Goal: a band gap of 1.7 eV (tolerance 0.1 eV) among 10 crystals of space group I-4. Method: PBEsol in VASP, one candidate per run. The volume per atom of each candidate is known from earlier calculations and is listed below.

| candidate | volume per atom (Å³) |
|---|---|
| AlSbO4 | 19.12 |
| AlBiO4 | 19.50 |
| InCdSbS4 | 26.26 |
| Ge5SnN8 | 11.86 |
| RbKTc2O8 | 17.66 |
| AlGaIn2N4 | 12.99 |
| MgAg2SiS4 | 21.04 |
| LiSiBS4 | 17.98 |
| BaSrCaReS6 | 23.28 |
| AlGa4Sb5 | 28.73 |

For crystals of space group I-4, earlier results show that a larger volume per atom mostly goes with a smaller band gap, and I choose the next candidate on that basis.

My first calculation was for InCdSbS4. It gave 0.8 eV.

The result is below the target. Next came BaSrCaReS6, with a smaller volume per atom of 23.28 Å³, which gave 0.0 eV.

For BaSrCaReS6 the value moved the wrong way, so the volume per atom is only a rough guide. The search continued. Since the value falls short of the target, I took LiSiBS4, whose volume per atom is smaller at 17.98 Å³. The result was 2.9 eV.

From a straight line through the last two results, the target lies at a volume per atom of about 20.17 Å³. The run for AlBiO4, the nearest remaining candidate at 19.50 Å³, gave 1.7 eV.

This is the crystal the search was meant to find, and no further candidates need checking.